The task is to find, among 14 crystals that contain antimony, a crystal whose mean nearest-neighbour distance is 2.103 Å within 0.030 Å. The calculations use PET-OMat-S in UPET. They are done one candidate at a time.

Each candidate's mean atomic mass is known in advance, as follows:

| candidate | structure | mean atomic mass (u) |
|---|---|---|
| Ga2SbP | P3m1 | 73.05 |
| Al2Ga2Sb3As | Amm2 | 79.20 |
| Al4Sb3As | P-43m | 68.52 |
| AlIn2Sb3 | Imm2 | 103.65 |
| Al2Sb6PN7 | Cm | 57.10 |
| BiSbSe3 | Pnma | 113.53 |
| Ga2InSbAs2 | I-4m2 | 87.64 |
| Cs4Sb3P3 | Cm | 98.98 |
| ScGe2SbTe5 | Cm | 105.55 |
| Na3SbO4 | P-43n | 31.84 |
| In3SbP2 | P3m1 | 88.03 |
| Al6Sb5P | Pm | 66.81 |
| TlSn2SbO6 | Amm2 | 65.96 |
| In2BSb2As | P3m1 | 93.15 |

Earlier results on crystals that contain antimony help here. Where the mean atomic mass is higher, the mean nearest-neighbour distance is mostly larger. The next candidate is chosen on this basis.

We calculate Al2Sb6PN7 first. Its mean nearest-neighbour distance is 2.071 Å.

We are below the target. We pick a crystal with a higher mean atomic mass. That is TlSn2SbO6, with 65.96 u, and it gives 2.126 Å.

The target was 2.103 Å. This crystal meets it, so the search stops here.